The aim is to identify, from 8 crystals of space group R-3m, a crystal whose mean nearest-neighbour distance equals 2.34 Å with a tolerance of 0.02 Å. Candidates are calculated one after another with SevenNet-l3i5 in SevenNet.

The candidates and their known values of the mean atomic mass are given in the following table.

```json
[
  {"candidate": "Sc2Al2InN5", "mean atomic mass (u)": 32.87},
  {"candidate": "YOF", "mean atomic mass (u)": 41.30},
  {"candidate": "Al2Cu3", "mean atomic mass (u)": 48.92},
  {"candidate": "CaPbCl4", "mean atomic mass (u)": 64.85},
  {"candidate": "InFe6Si", "mean atomic mass (u)": 59.75},
  {"candidate": "Al2Cu3Rh3", "mean atomic mass (u)": 69.17},
  {"candidate": "Cs3K2AgSb2", "mean atomic mass (u)": 103.54},
  {"candidate": "Mn2Ni4HgSi", "mean atomic mass (u)": 71.67}
]
```

Among crystals of space group R-3m, previous calculations show that a higher mean atomic mass generally accompanies a larger mean nearest-neighbour distance. The selection is informed by this correlation.

The first candidate, Al2Cu3, gives a mean nearest-neighbour distance of 2.55 Å.

As this exceeds the target, a crystal with a lower mean atomic mass is chosen next: YOF, with 41.30 u, which gives 2.34 Å.

As this matches the target within the tolerance, the crystal sought has been found and the search terminates.